Screening ruthenium-doped crystals for a target substitution energy

This search covers 11 ruthenium-doped crystals. The target is a substitution energy of 0.139 eV, with a tolerance of 0.030 eV, and I calculate the candidates singly with PBE in the unnamed plane-wave code.

Earlier calculations already provide the distance to the site's neighbours of each candidate. I list these values here.

| candidate | crystal structure | defect | mean distance to neighbours (Å) |
|---|---|---|---|
| Os | hcp | Ru-doped, cell of 36 atoms | 2.722 |
| TiCoNiSi6 | P3m1 | Ru-doped, cell of 36 atoms | 2.408 |
| FeCo3B2 | Fmm2 | Ru-doped, cell of 36 atoms | 2.513 |
| FeNi | Cmmm | Ru-doped, cell of 36 atoms | 2.546 |
| TaNbC2 | P-6m2 | Ru-doped, cell of 36 atoms | 2.178 |
| FePd | R-3m | Ru-doped, cell of 32 atoms | 2.716 |
| FeNi2 | I4/mmm | Ru-doped, cell of 27 atoms | 2.532 |
| Co3Mo | P6_3/mmc | Ru-doped, cell of 24 atoms | 2.574 |
| ScFeGe | P-62m | Ru-doped, cell of 27 atoms | 2.627 |
| LaCu2Ge2 | I4/mmm | Ru-doped, cell of 25 atoms | 2.465 |
| Zr3Co2Ni2Si5 | Pmm2 | Ru-doped, cell of 24 atoms | 2.591 |

For ruthenium-doped crystals, the substitution energy is mostly lower where the distance to the site's neighbours is larger, according to earlier results. This guided my choice. The first candidate is Ru-doped FeNi2, with a substitution energy of 0.661 eV. The value is above the target. I therefore chose Ru-doped ScFeGe, with its larger distance to the site's neighbours of 2.627 Å, and got -0.588 eV. A straight line through the last two results puts the target at a distance to the site's neighbours of about 2.572 Å. Of the remaining candidates, Ru-doped Co3Mo comes nearest (2.574 Å), and it gives 0.160 eV. This is the crystal I was looking for, so the search ends after three runs.